ScAlInN3 (I4mm): finding the biaxial strain in the (001) plane that gives the wanted band gap

At what biaxial strain in the (001) plane does the band gap of ScAlInN3 (I4mm) come to 1.668 eV within 0.009 eV? I determined this with mBJ calculations in VASP. Before these calculations I relaxed the structures with PBEsol. The available runs cover 0, +0.5, +1 and +1.5 % and nothing in between.

Starting at 0 %, I obtain 1.652 eV. My first run used a setting at one end of the available range, and the value came out too low. That left only the settings on one side. I ran +0.5 % next, and it gave 1.698 eV. No available setting hits the target of 1.668 eV within the tolerance. It lies between the results of 0 % and +0.5 %, which are next to each other. Of these two, 0 % comes closest, giving 1.652 eV. By a straight line between them, the target would be reached at about +0.17 %.